# The biaxial strain in the (001) plane required for a given strain normal to the plane of HfO2 (Pca2_1)

The strain normal to the plane of HfO2 (Pca2_1) depends on the biaxial strain in the (001) plane. The setting at which it reaches 0.7 %, within 0.1 %, is located here by calculations with SevenNet-0 in SevenNet 0.13.0. The available settings are restricted to -2, -1, +1 and +2 %, and no intermediate values can be computed.

The initial run is made at +2 %. It gives -1.0 %. The value obtained so far is too low. Since a crystal that is stretched in a plane usually gets thinner across it, the next run is made at -1 %, which gives 0.7 %. This result agrees with the target of 0.7 % within the tolerance, and the search ends after two runs.